Among 12 films that contain tungsten, we look for a density of states near the Fermi level of 0.496 states/eV per atom within 0.030 states/eV per atom, calculating one candidate after another with r2SCAN in the unnamed plane-wave code.

The table lists the mean nearest-neighbour distance for each candidate, taken from earlier calculations.

\begin{tabular}{lrrr}
\hline
candidate & crystal structure & film & mean nearest-neighbour distance (Å) \\
\hline
TaWC(11-20) & P3m1 & 6.1 Å & 2.0886 \\
TaW(100) & Cmmm & 11.2 Å & 2.7028 \\
Zr3TaW2C6(11-20) & – & 9 Å, Ta at the surface & 2.1507 \\
Ta4W(100) & I4/m & 3.6 Å & 2.6555 \\
RuW2Mo4(001) & – & 10 Å, Ru at the surface & 2.6118 \\
W2MoSi4Ge2(100) & Fmm2 & 9.2 Å & 2.5375 \\
Pt3W(100) & I4/mmm & 3.9 Å & 2.5853 \\
NbW2Mo3(100) & C2/m & 14.2 Å & 2.6786 \\
NbWO4(100) & – & 10 Å, O at the surface & 1.9566 \\
WO2(110) & – & 10 Å, O at the surface & 1.9400 \\
Ta2NbW5(100) & I4/mmm & 4.5 Å & 2.6383 \\
Ta8W(100) & I4/mmm & 4.9 Å & 2.7088 \\
\hline
\end{tabular}

The choice is guided by earlier results for films that contain tungsten: where the mean nearest-neighbour distance is larger, the density of states near the Fermi level is mostly higher as well. The first candidate is Pt3W(100), and its density of states near the Fermi level comes out as 0.766 states/eV per atom. Since the value is above the target, we turn to Zr3TaW2C6(11-20), with a smaller mean nearest-neighbour distance of 2.1507 Å. It returns 0.456 states/eV per atom. The result falls short of the target. We move to a larger mean nearest-neighbour distance and take W2MoSi4Ge2(100) (2.5375 Å), which yields 0.515 states/eV per atom. This is within the tolerance, so this crystal is the one sought.